To find a crystal among 10 crystals that contain tellurium with a band gap of 1.93 eV to within 0.10 eV, sequential PBE0@PBE calculations were carried out in GPAW 26.7.0. The calculations were carried out on structures relaxed with PBEsol.

For all candidates, the mean atomic mass was available beforehand and is listed below.

```
candidate      structure  mean atomic mass (u)
Pb6Te4SeS           Cmmm                   155
In2Te3              P6_1                   122
Zn3CdTe4          P6_3mc                   102
Zn2TeS               R3m                    73
Na2Te       antifluorite                    58
Pb2TeS              R-3m                   144
Sr2ZnTeO6           C2/m                    46
ZnCd3HgTe5            Cm                   124
Pb4TeSe2S           C2/m                   143
WTeO6             P2_1/c                    51
```

Previous results on crystals that contain tellurium showed the mean atomic mass and the band gap mostly moving in opposite directions, those with a higher mean atomic mass having a smaller band gap. This guided the search.

1. First, 1.21 eV was obtained for Pb6Te4SeS.
2. Since the value fell short of the target, the next candidate was chosen with a lower mean atomic mass. The calculation for ZnCd3HgTe5 (124 u) yielded 1.86 eV.

This crystal was accordingly the one sought, and no further candidates were examined after two runs.